We searched for the pressure at which ZnCd3Se4 (Pm) had a band gap of 0.71 eV, allowing a deviation of 0.01 eV. All runs used PBEsol+SOC in GPAW. The structures used here came from an earlier relaxation with PBEsol. We could only run calculations at 0, 2, 4 and 8 GPa, so we limited the search to these settings.

Our first run was at 0 GPa. It gave 0.47 eV. We had started at one end of the range, and the result there was already too low. Because no setting lay further out on that side, the search could only continue in the other direction. The next run used 4 GPa and returned 0.61 eV. From the last two points, a straight line gave about 6.9 GPa for the target. The nearest available setting was 8 GPa. It gave 0.71 eV. That result fell within the tolerance of the target, and we ended the search after three runs.